# Identifying, among crystals that contain arsenic, a crystal with a given bulk modulus

Among 12 crystals that contain arsenic, a crystal with a bulk modulus of 83 GPa, within 1 GPa, was sought by calculating the bulk modulus of one candidate after another with PET-OMat-S+D3(BJ) in UPET. Earlier calculations give the formation energy for each candidate, as shown below.

| candidate | formation energy (eV/atom) |
|---|---|
| Mg2Ge2Sb3As (C2) | -0.037 |
| AsPS3 (P2_1/c) | -0.228 |
| Mg2Ge2SbAs3 (C2) | -0.146 |
| As2Te2S (R-3m) | -0.088 |
| Ga5Sb3AsP (P1) | -0.171 |
| GaAsP2 (Cm) | -0.016 |
| Al5As2P3 (R3m) | -0.502 |
| Al3AsP2 (Imm2) | -0.520 |
| InAs (zinc blende) | -0.166 |
| Ga2CdSiAs4 (I-42m) | -0.166 |
| Al4GaAs5 (Imm2) | -0.385 |
| Al5InAs6 (C222) | -0.364 |

Earlier results for crystals that contain arsenic show that those with a higher formation energy mostly have a lower bulk modulus, and this trend guided the choice.

1. The search begins with GaAsP2, which gives 55 GPa.
2. This is too low, so a crystal with a lower formation energy is taken next: AsPS3, with a formation energy of -0.228 eV/atom. It gives 20 GPa.
3. The outcome for AsPS3 runs counter to the expected trend, so the formation energy cannot be the sole guide. As the value is below the target, Al3AsP2 is chosen next for its lower formation energy of -0.520 eV/atom, and it gives 83 GPa.

This crystal is therefore the one that was sought, and the search ended there.